Tuning the density of Si4GeSnN8 (Pm) by biaxial strain in the (001) plane

This search looks for the biaxial strain in the (001) plane at which the density of Si4GeSnN8 (Pm) hits 4.007 g/cm³ to within 0.009 g/cm³, using GFN1-xTB as implemented in tblite 0.8.0. The setup allows runs at 0, +0.8, +1.6 and +2.4 % and at nothing in between.

Starting point: +0.8 %, which gives 4.144 g/cm³. The current result is too high. It helps to recall that stretching a crystal usually lowers its density. Following that, we moved to +1.6 %, with a result of 4.103 g/cm³. The last step went the right way but not far enough, so we go further, to +2.4 %. It gives 4.004 g/cm³. This is close enough to the target of 4.007 g/cm³, and the search stops after three runs. Interpolation between our runs puts the exact value of 4.007 g/cm³ at roughly +2.376 %.